Task: find the pressure that brings the volume per atom of Ge2SeS (R-3m) to 20.078 Å³. The result may deviate by 0.030 Å³. We compute with PBEsol in VASP 6.6.1. The search is limited to the settings 0, 0.5, 1 and 2 GPa.

A run at 0 GPa comes first. It returns 20.234 Å³. The value so far is too high. We know that pressure lowers the volume per atom. The next setting is therefore 1 GPa. It gives 19.956 Å³. A straight line through the last two runs reaches the target at about 0.56 GPa. The nearest available setting is 0.5 GPa. It gives 20.095 Å³. This matches the target of 20.078 Å³ within the tolerance. The search ends after three runs.